### A screen of strontium-doped crystals by change in volume per atom

Which of 14 strontium-doped crystals has a change in volume per atom of 3.748 %, within 0.200 %? The change in volume per atom is calculated with r2SCAN in the unnamed plane-wave code, one candidate at a time.

The following table collects the distance to the site's neighbours of the candidates from earlier calculations.

| candidate | crystal structure | defect | mean distance to neighbours (Å) |
|---|---|---|---|
| MoP | WC type | Sr-doped, cell of 36 atoms | 2.6586 |
| Ba2ZrTiO6 | P4mm | Sr-doped, cell of 30 atoms | 2.8851 |
| Th5Bi3 | P6_3/mcm | Sr-doped, cell of 32 atoms | 3.3516 |
| La5Sb3 | P6_3/mcm | Sr-doped, cell of 32 atoms | 3.4293 |
| YMgAg | P-62m | Sr-doped, cell of 27 atoms | 3.3672 |
| ScPdSb | half-Heusler | Sr-doped, cell of 24 atoms | 2.9051 |
| LaZn | CsCl type | Sr-doped, cell of 32 atoms | 3.3058 |
| YN | rock salt | Sr-doped, cell of 54 atoms | 2.5746 |
| MoN | P6_3/mmc | Sr-doped, cell of 32 atoms | 2.3777 |
| CaAl2O4 | P2_1/m | Sr-doped, cell of 28 atoms | 2.4932 |
| LaPd2Ge2 | I4/mmm | Sr-doped, cell of 25 atoms | 3.3609 |
| WN | WC type | Sr-doped, cell of 36 atoms | 2.3974 |
| BaAgBi | P6_3/mmc | Sr-doped, cell of 24 atoms | 3.6582 |
| BaTiO3 | P4mm | Sr-doped, cell of 40 atoms | 2.8027 |

For strontium-doped crystals, previous results suggest a simple guide: where the distance to the site's neighbours is larger, the change in volume per atom is mostly smaller. The candidates are picked with this in mind.

We begin with Sr-doped BaAgBi. Its change in volume per atom comes out as -1.185 %. Because this is too low, we try Sr-doped WN, which has a smaller distance to the site's neighbours (2.3974 Å), and obtain 3.819 %. The search ends with this crystal, after two runs.